# Matching a set effective electron mass across crystals that contain magnesium

Candidates are calculated one after another until one has an effective electron mass of 0.71 mₑ, within 0.02 mₑ. The pool holds 8 crystals that contain magnesium. The method is PBE+D3 in SIESTA. These calculations start from structures relaxed with PBE. The table below lists one value per candidate. That value is the minimum direct gap, taken from earlier calculations.

| candidate | structure | minimum direct gap (eV) |
|---|---|---|
| MgZn2CdTe4 | Pm | 1.3 |
| Mg3B2Se6 | Pnnm | 1.5 |
| Mg4CdO5 | Immm | 2.6 |
| Mg3B2S6 | Pnnm | 1.9 |
| Mg3Zn3Cd2O8 | P3m1 | 0.7 |
| Mg2SiSnN4 | I-4 | 2.4 |
| MgZn2CdO4 | R3m | 0.6 |
| MgZn5O6 | Cm | 1.3 |

This search draws on earlier results for crystals that contain magnesium. In those, the effective electron mass was mostly larger when the minimum direct gap was larger. The next candidate is chosen accordingly. Candidate one is Mg3B2Se6. The calculated value is 0.63 mₑ. The result falls short. Next comes Mg3B2S6, with a larger minimum direct gap of 1.9 eV. The calculation gives 0.70 mₑ. This is the crystal sought. The search stops after two runs.